**Selection by maximum zone-centre phonon frequency without LO shift from crystals that contain lithium**

I ask which of 11 crystals that contain lithium has a maximum zone-centre phonon frequency without LO shift of 374.24 cm⁻¹, within 9.00 cm⁻¹, and calculate the maximum zone-centre phonon frequency without LO shift for one candidate at a time with PBE+D3(BJ) in GPAW 26.7.0.

Each candidate's mean atomic mass is given below. These values are known before the search starts.

<table>
<tr><th>candidate</th><th>mean atomic mass (u)</th></tr>
<tr><td>Li3Cd (Fm-3m)</td><td>33</td></tr>
<tr><td>BaLiBi (P-62m)</td><td>118</td></tr>
<tr><td>LiBiCl4 (C2/m)</td><td>60</td></tr>
<tr><td>LiSbSe2 (P4/nmm)</td><td>72</td></tr>
<tr><td>Li5GaTeN2 (P4/mmm)</td><td>29</td></tr>
<tr><td>LiBiSCl2 (Cmcm)</td><td>64</td></tr>
<tr><td>LiI (rock salt)</td><td>67</td></tr>
<tr><td>LiBiBr4 (C2/m)</td><td>89</td></tr>
<tr><td>LiAlI4 (P-4m2)</td><td>90</td></tr>
<tr><td>LiAl (Fd-3m)</td><td>17</td></tr>
<tr><td>Li3In (Fm-3m)</td><td>34</td></tr>
</table>

For crystals that contain lithium, earlier results show that a lower maximum zone-centre phonon frequency without LO shift mostly comes with a higher mean atomic mass. This guides my choice among the candidates. A first calculation, for LiBiBr4, gives a maximum zone-centre phonon frequency without LO shift of 242.32 cm⁻¹. The value falls short of the target. Next comes LiI, with a lower mean atomic mass of 67 u, and it gives 167.19 cm⁻¹. The result for LiI moved away from the target, against the rule of thumb, so mean atomic mass is not all that counts. I continue the search. Since the result lies below the target, I choose a candidate with a lower mean atomic mass. It is Li3Cd (33 u), and the result is 376.59 cm⁻¹. This crystal fits 374.24 cm⁻¹, and it ends the search after three runs.